Finding the share of Na replaced by Li at which NaH2N (Fddd) reaches a set mean nearest-neighbour distance

This search looks for the share of Na replaced by Li at which the mean nearest-neighbour distance of NaH2N (Fddd) equals 1.3563 Å within 0.0050 Å. Each run is a PBEsol calculation in the unnamed plane-wave code. Only the following settings can be used for a run: 0, 25, 50, 75 and 100 %.

I start at 100 %, which gives 1.2865 Å. Run one was made at the extreme setting and fell short of the target. With the remaining settings all on one side, 75 % came next. Its result was 1.3102 Å. The straight line through the last two results crosses the target at about 26 %. At the nearest setting, 25 %, I get 1.3580 Å. With that, the target is met and no further runs are needed.